The task is to find the biaxial strain in the (001) plane at which In2Ni3Sb2 (C2/m) has a mean nearest-neighbour distance of 2.5824 Å, to within 0.0020 Å. Calculations with PBEsol, performed in CP2K, provide the answer. Each run must use one of the following settings: -1.5, 0, +1.5 and +3 %.

At 0 %, the calculation yields 2.5707 Å.

The value obtained so far is too low. Since stretching a crystal usually moves its atoms apart, the next run uses +3 %, which gives 2.5887 Å.

A straight line through the last two runs reaches the target at about +1.9 %. The nearest available setting is +1.5 %, which gives 2.5819 Å.

This result lies within the tolerance of the target, and the search ends here.